## The pressure needed for a target Fermi velocity in Al2CoNi (P4/mmm)

This search looks for the pressure at which the Fermi velocity of Al2CoNi (P4/mmm) hits 3.92 ×10⁵ m/s to within 0.01 ×10⁵ m/s, using PBEsol as implemented in FLEUR. Calculations can be done at 0, 1.5, 3, 4.5 and 6 GPa, and at no other setting.

A first calculation at 0 GPa yields 3.83 ×10⁵ m/s.

The first run sat at one end of the available range and came out too low, so only settings on one side remain. The next run uses 3 GPa and gives 3.89 ×10⁵ m/s.

The linear estimate from the two latest results is about 4.5 GPa. At 4.5 GPa, the nearest available setting, the result is 3.92 ×10⁵ m/s.

That is within the tolerance, so the search ends here.